Among 13 elemental crystals, the aim is to find one with a product of resistivity and mean free path of 6.52 ×10⁻¹⁶ Ω m², within 0.20 ×10⁻¹⁶ Ω m². The product of resistivity and mean free path is calculated with LDA in SIESTA 5.4.2, one candidate at a time. Earlier calculations give the Fermi velocity of each candidate. The values are listed below.

\begin{tabular}{lr}
\hline
candidate & mean Fermi velocity (×10⁵ m/s) \\
\hline
Mo (bcc) & 8.07 \\
Cu (fcc) & 11.49 \\
Rh (fcc) & 6.35 \\
Al (I4\_1/amd) & 13.83 \\
Zr (fcc) & 5.29 \\
Ag (hcp) & 13.68 \\
Ti (fcc) & 3.78 \\
Ag (fcc) & 14.72 \\
Pd (fcc) & 3.04 \\
Bi (bcc) & 14.05 \\
Au (fcc) & 13.86 \\
Cr (bcc) & 5.61 \\
Nb (bcc) & 5.87 \\
\hline
\end{tabular}

Among elemental crystals, the Fermi velocity and the product of resistivity and mean free path mostly rise together, according to earlier results. The search uses this relation.

The calculation begins with Rh and yields 3.18 ×10⁻¹⁶ Ω m². The value falls short of the target, so the search moves to a higher Fermi velocity. The next candidate, Bi, has 14.05 ×10⁵ m/s. It yields 6.39 ×10⁻¹⁶ Ω m². This crystal is therefore the one sought, and the search ends.